The question is which biaxial strain in the (001) plane gives GeSnO4 (Cmmm) a mean nearest-neighbour distance of 1.9311 Å, within 0.0007 Å. It is answered by calculations with PET-MAD-S 1.6, carried out in UPET. Calculations are available only at the following settings: -0.5, 0, +0.5 and +1 %.

A first calculation at 0 % gives 1.9218 Å. The next run uses +1 % and gives 1.9315 Å. This choice follows from the value so far being too low, since stretching a crystal usually moves its atoms apart. This is within the tolerance, and the search ends after two runs.